This section determines the thickness of a film with (11-20) faces at which TaWC (P3m1) attains a mean nearest-neighbour distance of 2.108 Å, within 0.001 Å, using r2SCAN+rVV10 calculations carried out in the unnamed plane-wave code. Calculations are available at 4.6, 6.1, 7.7 and 9.2 Å and at no other settings.

Starting at 7.7 Å gives a value of 2.096 Å.

Too low as it stands, the result leaves open which direction to take, so a second calculation follows at 9.2 Å. It yields 2.107 Å.

Since this falls within the tolerance, the search is complete.